Which biaxial strain in the (001) plane gives ReMo2S6 (Cm) a density of states near the Fermi level of 0.307 states/eV per atom? We accept results within 0.009 states/eV per atom. The calculations use CP2K with PBE. We did not relax the structures again. They had been relaxed with PBE+D3(BJ) before. The choice is limited to -4.5, -3, -1.5 and 0 %. A run at a setting in between is not possible.

The first setting is 0 %. It gives 0.490 states/eV per atom. The first run used the setting at one end of the range, and its result was too high. Only settings on one side remain. The next run uses −1.5 % and gives 0.421 states/eV per atom. We draw a straight line through the last two results. It meets the target near −4.0 %. We run at −4.5 %, the closest setting, and get 0.310 states/eV per atom. This is close enough to 0.307 states/eV per atom. The search ends after three runs.